We search 8 sheets that contain selenium for an electron affinity of 5.3 eV. The tolerance is 0.1 eV. Candidates are calculated one after the other with TPSS in VASP 6.6.1. The structures come from an earlier relaxation with PBE+D3(BJ).

The table lists the band gap of each candidate, taken from earlier calculations.

| candidate | form | band gap (eV) |
|---|---|---|
| SnSeS | 2 layers | 0.950 |
| InSe | 3 layers | 0.946 |
| Bi2Se3 | single layer | 1.013 |
| WSeS | single layer | 1.702 |
| In2SeS | 2 layers | 1.344 |
| SnSe2 | 4 layers | 0.630 |
| MoSe2 | single layer | 1.568 |
| BiSbTeSe2 | single layer | 0.985 |

The choice follows a trend from earlier results for sheets that contain selenium: where the band gap is larger, the electron affinity is mostly smaller.

First, BiSbTeSe2: the electron affinity is 4.7 eV. Since the value is too low, we try SnSe2. Its band gap of 0.630 eV is smaller. The result is 5.3 eV. It meets the target within the tolerance. The search ends after two runs.